Calculations with PET-MAD-S 1.6, performed with UPET, are used to establish at which strain along [100] under uniaxial stress the density of ZrNbRu2Si2 (Pm) comes to 8.08 g/cm³ within 0.01 g/cm³. The settings open to calculation are restricted to -2, -1, 0, +1 and +2 %.

The first run, at 0 %, gives 8.05 g/cm³. The value obtained so far is too low. Since stretching a crystal usually lowers its density, the next run is made at -2 %, which gives 8.11 g/cm³.

A straight line drawn through the last two points meets the target at about -1.0 %. The next run is carried out at the nearest available setting, -1 %, with the result 8.08 g/cm³. The deviation from the target of 8.08 g/cm³ is within the tolerance, so the search stops here, after three runs in all.

For reference, the runs are summarised below in the sequence in which they were made.

| strain (%) | density (g/cm³) |
|---|---|
| 0 | 8.05 |
| -2 | 8.11 |
| -1 | 8.08 |